## Matching a required formation energy within a set of crystals that contain barium

The task is to pick out, from 12 crystals that contain barium, a crystal whose formation energy is -1.7345 eV/atom within 0.1000 eV/atom. Candidates are run one after another with r2SCAN in the unnamed code.

Table of volumes per atom for the candidates, taken from earlier calculations:

```
candidate         structure  volume per atom (Å³)
Ba2ScHfO6             Fm-3m                 14.62
Ba2ScZrO6             Fm-3m                 14.77
BaTiSe3    cubic perovskite                 25.82
Ba2ZrTiO6             Fm-3m                 13.74
BaSn5                P6/mmm                 30.41
BaTi2PbS6            P4/mmm                 21.96
BaTiO3     cubic perovskite                 12.74
BaPtSi3                I4mm                 19.72
Ba2TiRuO6            P4/mmm                 12.81
Ba2ZrTiS6             Fm-3m                 23.86
BaSiO3     cubic perovskite                 10.89
BaSO4                  Cmcm                 17.00
```

Within crystals that contain barium, earlier results suggest that a larger volume per atom mostly means a higher formation energy. Candidates picked with that in mind. First candidate: Ba2ZrTiO6, formation energy -3.5054 eV/atom. That is below the target. Moved to a larger volume per atom with Ba2ZrTiS6, at 23.86 Å³. Result: -2.0274 eV/atom. From a linear estimate the target should lie at a volume per atom of about 25.87 Å³. The nearest candidate still untried is BaTiSe3, at 25.82 Å³, which gives -1.6701 eV/atom. This is the crystal sought (target -1.7345 eV/atom). Search stopped after three runs.